Which of these 11 crystals that contain tungsten has a Young's modulus of 109 GPa, to within 10 GPa? To find out, we calculate the Young's modulus for one candidate at a time, using PET-OMat-S in UPET. The following table gives one value per candidate: its formation energy, as found in earlier calculations.

| candidate | structure | formation energy (eV/atom) |
|---|---|---|
| NiPd2WSi2 | P3m1 | −0.22 |
| Nb3Co6CuW3 | Cm | −0.06 |
| Hf3Ti2WN6 | Pm | −1.49 |
| Cu2PtW | P4/mmm | 0.32 |
| VW3Si8 | C2/m | −0.36 |
| WSi2 | P6_222 | −0.26 |
| Ti4CrWN6 | C2/m | −1.25 |
| Hf2WC3 | I4/mmm | −0.60 |
| Nb2CrWN4 | Amm2 | −0.76 |
| Nb5WSi4 | P4/mmm | −0.22 |
| HfWSi4 | Amm2 | −0.22 |

Let us use what is already known about crystals that contain tungsten. For these crystals, earlier results show that a higher formation energy mostly comes with a lower Young's modulus, and this helps us decide which candidate to try.

We start with Hf2WC3, whose Young's modulus comes out as 435 GPa. The result is above the target. Moving to a higher formation energy leads to Cu2PtW, whose formation energy is 0.32 eV/atom. The calculation gives 103 GPa. Because this result is within the tolerance, this crystal is the one we were looking for.